Calculations with rev-vdW-DF2, performed in VASP, are used to determine the strain along [001] under uniaxial stress at which GeSnTeSe (Pmn2_1) attains a minimum direct gap of 0.490 eV, within 0.006 eV. Calculations can be carried out only at the following settings: -1, 0, +1 and +2 %.

The initial run is made at +1 % and gives 0.558 eV. The result exceeds the target, but one run does not indicate the direction of change. A second run at +2 % gives 0.603 eV.

The next run reverses direction, to -1 %, as the last step moved away from the target. It gives 0.489 eV. This satisfies the tolerance. In total the search comprised three runs. By interpolation between the calculated points, the setting for exactly 0.490 eV is about -0.97 %.